Identifying a crystal with the required mean nearest-neighbour distance from among crystals of four elements

The task is to find which of 13 crystals of four elements has a mean nearest-neighbour distance of 2.083 Å, to within 0.020 Å. The mean nearest-neighbour distance is calculated for one candidate at a time with PBE+D3(BJ) in the unnamed plane-wave code. The candidates and their known mean atomic masses are listed below.

| candidate | mean atomic mass (u) |
|---|---|
| VSnSeS3 (P2_1/m) | 57 |
| ScInSiS (P3m1) | 55 |
| AlGaTeSe2 (R3m) | 76 |
| Zr3VSe7S (P3m1) | 76 |
| Al2B2SbN3 (Pmm2) | 30 |
| ZrPbBr2O2 (P4mm) | 82 |
| PtSnSeS3 (P3m1) | 81 |
| Hf3TeSe4S (P3m1) | 112 |
| Ga2In2AsN3 (P3m1) | 61 |
| YCuCl2F2 (P4mm) | 44 |
| Pt2TeSeS2 (P3m1) | 110 |
| PtSnSe2S2 (P2/m) | 89 |
| In4Te2SeS (P3m1) | 103 |

Past results for crystals of four elements suggest that a higher mean atomic mass mostly means a larger mean nearest-neighbour distance, and this is used to guide the search.

The first calculation, for Al2B2SbN3, yields 1.719 Å.

The value falls short of the target. We therefore moved to Ga2In2AsN3, whose mean atomic mass is higher at 61 u, and obtained 2.093 Å.

That identifies the crystal sought. The search is complete after two runs.